The question is which of 13 crystals of space group Cm that contain oxygen has a density of 5.243 g/cm³, within 0.100 g/cm³. The density is calculated for one candidate at a time with PBE in VASP.

Known values of the mean atomic mass for the candidates are as follows.

| candidate | mean atomic mass (u) |
|---|---|
| Tl6SbPO6 | 105 |
| ScAl3O6 | 22 |
| Be5CdO6 | 21 |
| Mg2ZnCdCu2O6 | 37 |
| Hf2TiPb3O9 | 78 |
| ScBiO3 | 60 |
| Mg2Zn2SiGeO8 | 29 |
| Co2HgO3 | 61 |
| GeSnO3 | 48 |
| Cs6Cr2O5 | 75 |
| MnZnCd2O4 | 51 |
| MgZn4SnO6 | 42 |
| Mg3CdO4 | 31 |

Within crystals of space group Cm that contain oxygen, those with a higher mean atomic mass have in earlier results mostly shown a higher density. The next candidate is chosen with this in mind.

The search begins with Be5CdO6. Its density is 4.165 g/cm³.

This is too low, so a crystal with a higher mean atomic mass is taken next: Mg2ZnCdCu2O6, with a mean atomic mass of 37 u. It gives 4.870 g/cm³.

The result falls short of the target. The next candidate is therefore MgZn4SnO6, whose mean atomic mass is higher at 42 u. Its result is 5.220 g/cm³.

With this result the search among the crystals is complete, after three runs.